Which strain along [111] under uniaxial stress gives AlRu (CsCl type) a mean nearest-neighbour distance of 2.493 Å, within 0.005 Å, is the question here, and calculations with LDA in SIESTA 5.4.2 settle it. Runs are available at -3, -2, -1 and 0 % and at no other settings.

The search starts at 0 %, where the result is 2.560 Å. The current result is too high, and stretching a crystal usually moves its atoms apart. The next run therefore uses -2 % and yields 2.509 Å. From the last two runs, a linear estimate gives about -2.6 %. The nearest setting we can use is -3 %, which yields 2.483 Å. The search ends without a match. Settings -3 % and -2 % bracket the target of 2.493 Å, yet both miss it by more than the tolerance. The nearer result belongs to -3 %, at 2.483 Å, and a straight line through the two results crosses the target at about -2.6 %.